At which thickness of a film with (010) faces does the electron affinity of Cd3HgTe4 (Cm) hit 4.08 eV, within 0.03 eV? We find out by running PBEsol calculations in Quantum ESPRESSO. The choice is restricted to the settings we can actually run, which are 4.6, 6.9, 9.2 and 11.5 Å.

Starting point: 9.2 Å, which gives 3.94 eV. Since the result is too low and a single run gives no direction, we add a run at 11.5 Å, which gives 4.07 eV. The search ends here, since this is within the tolerance. Total: two runs.